Our target is a volume per atom of 9.266 Å³ for MgO (rock salt), within 0.040 Å³. We vary the biaxial strain in the (111) plane and calculate each setting with PBE in Quantum ESPRESSO. We treat the settings as a discrete list: -2.4, -1.2, 0, +1.2 and +2.4 %. A run at any value outside this list is not possible.

A first calculation at +1.2 % gives 9.829 Å³. So far the result is too high. We know that stretching a crystal usually gives it more volume. This points us to 0 %, and the run there gives 9.635 Å³. A linear estimate from the last two runs points to about -2.3 %. We run at -2.4 %, the closest setting we have, and get 9.251 Å³. With this value inside the tolerance, the search is complete after three runs.

For reference, the table sets out all the runs so far, from first to last.

| strain (%) | volume per atom (Å³) |
|---|---|
| 1.2 | 9.829 |
| 0 | 9.635 |
| -2.4 | 9.251 |